Which of 8 crystals of space group Pm-3m that contain carbon has a density of 8.26 g/cm³, within 0.10 g/cm³? To find out, we calculate the density with GFN1-xTB in tblite for one candidate after another.

The following table lists the known mean atomic mass of each candidate.

```
candidate  mean atomic mass (u)
Ti4CN3                       31
V4C3N                        32
Ti4C3N                       30
V4CN3                        32
SiGe3C4                      37
HfV3C4                       47
ZrV3C4                       37
V3WC4                        48
```

In earlier results for crystals of space group Pm-3m that contain carbon, the density was mostly higher when the mean atomic mass was higher. The next candidate is chosen with this in mind. First we calculate SiGe3C4, which gives 5.99 g/cm³. Too low. Moving to a higher mean atomic mass, the search takes V3WC4, at 48 u, which returns 9.02 g/cm³. A straight line through the last two results puts the target at a mean atomic mass of about 45 u. Of the remaining candidates, HfV3C4 comes nearest (47 u), and it gives 8.20 g/cm³. The search therefore ends with this crystal.